Our aim was to tune the biaxial strain in the (100) plane until the density of ZrNb2MoN4 (Cm) came within 0.02 g/cm³ of 7.85 g/cm³. All runs were done in VASP with r2SCAN. Our choice was restricted to the settings we could actually run, which were 0, +1, +2 and +3 %.

The first run, at 0 %, gives 8.07 g/cm³.

So far the value is too high. We know that stretching a crystal usually lowers its density, so the next step was +2 %, which gave 7.84 g/cm³.

This meets the target of 7.85 g/cm³ within the tolerance, which ends the search.

If we interpolate between our runs, the value would be exactly 7.85 g/cm³ at roughly +1.91 %.